Finding the strain along [100] under uniaxial stress that gives MgZn5O6 (P-4m2) a prescribed volume per atom

The volume per atom of MgZn5O6 (P-4m2) is to be brought to 12.370 Å³, with a tolerance of 0.005 Å³, by varying the strain along [100] under uniaxial stress. All values are obtained from PBE calculations in VASP. It is assumed that runs are possible at -1.5, -0.75, 0, +0.75 and +1.5 % and at no other settings.

A first run is made at 0 %, and a value of 12.356 Å³ is obtained. The next setting is fixed by the observation that stretching a crystal usually gives it more volume. As the present value is too low, the run is made at +0.75 %. It gives 12.381 Å³. Between 0 % and +0.75 %, which are neighbours among the available settings, the result passes through 12.370 Å³. Neither value is within the tolerance, however. The setting +0.75 % comes closest, giving 12.381 Å³. If a straight line is drawn between the two results, the target is met at about +0.42 %.